### Screening crystals that contain cadmium for a target mean nearest-neighbour distance

The aim is to find, among 11 crystals that contain cadmium, one with a mean nearest-neighbour distance of 1.75 Å, within 0.04 Å. We calculate the mean nearest-neighbour distance for one candidate at a time with PBE in VASP 6.6.1.

Here is the mean atomic mass of every candidate, known beforehand:

| candidate | mean atomic mass (u) |
|---|---|
| Cd3Se2S (I-4m2) | 88 |
| CaCd2Ag4Sn (R-3m) | 102 |
| CdCoC2S6 (R-3) | 39 |
| Mg2Cd3TeSe4 (Cm) | 83 |
| ZnCd3HgTe4Se (C222) | 119 |
| Mg2Cd2HgSe5 (P3m1) | 87 |
| CdPbSe2 (R3m) | 119 |
| Zn5CdO6 (Pmm2) | 45 |
| Nb4AlCdC2 (P-6m2) | 67 |
| CdHgTeSe (Pmm2) | 130 |
| CdNiSi2O6 (C2/c) | 32 |

For crystals that contain cadmium, earlier results point to a rule: a higher mean atomic mass usually means a larger mean nearest-neighbour distance. That guides the choice of candidates.

The search begins with Cd3Se2S, at 2.63 Å. Too high. We move to a lower mean atomic mass and try CdNiSi2O6 (32 u), which gives 1.74 Å. This is the crystal the search was after, found after two runs.